# Finding the share of In replaced by Sc at which GaInO3 (P6_3/mmc) reaches a target volume per atom

The question is at which share of In replaced by Sc the volume per atom of GaInO3 (P6_3/mmc) reaches 11.373 Å³, within 0.020 Å³. This can be answered with calculations using HSE06 in the unnamed code. Runs can be set up at 0, 25, 50, 75 and 100 %, but not at any setting other than these.

The first calculation is at 75 % and yields 11.114 Å³.

The value is below the target. With only one point the direction is unknown, so I tried 50 % next, which gives 11.250 Å³.

The linear estimate from the last two runs is about 27 %. The nearest setting I can use is 25 %, and it gives 11.364 Å³.

That falls within the tolerance around the target, which ends the search.